Target: a longitudinal speed of sound of 8.28 km/s for GaAlN2 (P3m1), to within 0.02 km/s, by varying the biaxial strain in the (0001) plane. Calculations were done with PBEsol in Quantum ESPRESSO 7.5. Calculations can only be run at the following settings: -2.4, -1.2, 0, +1.2 and +2.4 %.

The first run, at 0 %, gives 8.54 km/s.

The value lies above the target, so a second point at −2.4 % was calculated to fix the direction. It gives 8.76 km/s.

From the last two runs, a linear estimate gives roughly +2.8 %. The run at +2.4 %, the closest available, yields 8.28 km/s.

At +2.4 % the result, 8.28 km/s, meets the target. The search needed three runs.